## Which of the crystals that contain cadmium has the wanted minimum direct gap: work so far

Among 15 crystals that contain cadmium, we want one with a minimum direct gap of 0.75 eV, accepting a deviation of up to 0.10 eV. The candidates are run one by one with GLLB-SC in GPAW. The crystal structures were relaxed beforehand with PBE, a different method from the one used for these values. The mean atomic mass is already known for each candidate and is listed in the table below.

```
candidate         mean atomic mass (u)
ZnCd3Se3S (Pm)                    83.9
Cd3HgSe2S2 (Cm)                   95.0
Cd4HgTe5 (Imm2)                  128.8
CdPbS2 (P3m1)                     95.9
Zn5Cd5Se8S2 (Cm)                  79.2
ZnCdSn2O6 (R3)                    51.1
Cd4SeS3 (P3m1)                    78.1
Zn3CdF8 (Pm-3m)                   38.4
CdZnS2 (P6_3mc)                   60.5
Mg2CdHgTe4 (Cm)                  109.0
MgCdTeS (R3m)                     74.1
Cd3Te2Se (P3m1)                  111.9
Cd3HgTe4 (Pm)                    131.0
BaCdSbF (P4/nmm)                  97.6
Al2CdS4 (spinel)                  42.1
```

A useful guide comes from earlier results for crystals that contain cadmium: where the mean atomic mass is higher, the minimum direct gap is mostly smaller.

The first candidate is Mg2CdHgTe4, and its minimum direct gap comes out as 1.79 eV. Too high. We therefore moved to a higher mean atomic mass and took Cd4HgTe5, with 128.8 u. It yields 0.74 eV. That matches the target of 0.75 eV within the tolerance, and the search ends after two runs.